### Picking a crystal with a given mean nearest-neighbour distance from crystals with the Heusler structure

This search goes through 12 crystals with the Heusler structure to find one with a mean nearest-neighbour distance of 3.296 Å, within 0.030 Å. The mean nearest-neighbour distance is calculated for one candidate at a time, using r2SCAN in VASP.

Here are the candidates with their known mean atomic mass:

```
candidate  mean atomic mass (u)
Ba2AuSb                  148.35
Ba2AuAs                  136.64
Ca2AuBi                  121.53
Ca2AuP                    77.03
Al2RhRu                   64.49
NbAlRu2                   80.51
Ba2AuP                   125.65
MnNi2Sb                   73.52
LiY2Pt                    94.96
CdCo2Ge                   75.73
SrCdHg2                  150.30
TiFe2Sn                   69.57
```

For crystals with the Heusler structure, earlier results suggest that the mean atomic mass and the mean nearest-neighbour distance tend to rise together: a higher mean atomic mass mostly means a larger mean nearest-neighbour distance. That guides which candidate to try.

First up is MnNi2Sb, with a mean nearest-neighbour distance of 2.611 Å. That is too low. The next candidate, Ba2AuAs, has a higher mean atomic mass (136.64 u) and gives 3.455 Å. Drawing a straight line through the last two points, the target should be near a mean atomic mass of 124.75 u. We take Ba2AuP (125.65 u), the nearest one left, and get 3.411 Å. A linear estimate from the last two results points to a mean atomic mass of roughly 96.93 u. The closest remaining candidate is LiY2Pt, at 94.96 u, which gives 3.046 Å. A straight line through the last two results puts the target at a mean atomic mass of about 115.98 u. Of the candidates left, Ca2AuBi comes nearest (121.53 u), and it gives 3.284 Å. This is close enough to the target of 3.296 Å, so the search ends with this crystal after five runs.